**Crystals that contain tantalum: selection by formation energy**

Which of 12 crystals that contain tantalum has a formation energy of -0.84 eV/atom, within 0.10 eV/atom? Candidates are calculated one by one with r2SCAN in the unnamed code.

Volume per atom of the candidates, from earlier calculations:

| candidate | structure | volume per atom (Å³) |
|---|---|---|
| Ta2Si3Ge3C2 | R3m | 15.94 |
| Ti2TaPt3Rh6 | Pmm2 | 14.44 |
| TaMo3 | Fm-3m | 16.11 |
| TaNbW2 | Heusler | 16.80 |
| TaCu3Se3S | R3m | 22.22 |
| Ta4AlTe4Se4 | F-43m | 25.41 |
| Zr2TaC2N | P3m1 | 12.12 |
| ZrTa3Al2C2 | P3m1 | 14.92 |
| Ba2TaInO6 | P4/mmm | 14.42 |
| BaNaTa2O6 | P4/mmm | 13.03 |
| MgTaVO6 | Amm2 | 15.60 |
| Ta3W2N5 | P-6m2 | 10.54 |

Earlier results for crystals that contain tantalum show that a larger volume per atom mostly comes with a higher formation energy. This guides the choice of candidate. Run 1, ZrTa3Al2C2: -0.66 eV/atom. The result is above target, so Ba2TaInO6, with a smaller volume per atom of 14.42 Å³, is next. It gives -2.91 eV/atom. Result too low. Next candidate Ti2TaPt3Rh6, volume per atom 14.44 Å³, larger than before. Result -0.78 eV/atom. This crystal meets the target within tolerance. The search stops here.